We look for the pressure that brings the lattice parameter c of TiGeO4 (P-4m2) to 5.47 Å, within 0.01 Å, using PBE calculations in GPAW 26.7.0. Each candidate setting must come from this list: 0, 2, 4 and 8 GPa.

The search opens at 0 GPa with a result of 5.56 Å.

So far the result is too high, and physics points the way: pressure usually shortens the lattice parameters. The search therefore tries 2 GPa and obtains 5.47 Å. The value falls inside the tolerance around the target, which ends the search after two runs.